We looked for a crystal among 10 crystals that contain yttrium whose volume per atom is 10.4 Å³, with a tolerance of 0.4 Å³. Each candidate was calculated in turn with PW91 in Quantum ESPRESSO. The table below lists the mean atomic mass of each candidate, which we already know.

| candidate | structure | mean atomic mass (u) |
|---|---|---|
| Ba2YNbO6 | Fm-3m | 55.25 |
| YNiBi | half-Heusler | 118.86 |
| YAlO3 | R-3c | 32.78 |
| Y2O3 | P-3m1 | 45.16 |
| YGaN2 | P4/mmm | 46.66 |
| YSb | rock salt | 105.33 |
| YSc2InN4 | Pmm2 | 43.71 |
| YTaO4 | P-4m2 | 55.64 |
| YScN2 | P4/mmm | 40.47 |
| YP | rock salt | 59.94 |

Earlier results for crystals that contain yttrium show that those with a higher mean atomic mass mostly have a larger volume per atom. We used this to guide which candidate to try.

First we calculated YGaN2: 12.9 Å³. The value is above the target, so we picked YAlO3, which has a lower mean atomic mass (32.78 u). Its result is 10.4 Å³. This matches 10.4 Å³ within the tolerance, so the search is over.